Using PBEsol in VASP 6.6.1, we seek the share of As replaced by Sb for which the mean nearest-neighbour distance of Al2AsP (R3m) comes to 2.4076 Å, allowing a tolerance of 0.0030 Å. Only the settings 0, 25, 50, 75 and 100 % were available for the calculations, and any answer must be drawn from them.

Starting at 100 %, the calculation returns 2.4495 Å. With the first run at a limit of the range and its value too high, the search could move in one direction only. It turned next to 75 %, and the result was 2.4339 Å. The straight line through the two latest points crosses the target at about 33 %, and the nearest available setting, 25 %, yields 2.4060 Å. The value is therefore acceptable, and the search concludes after three runs in total.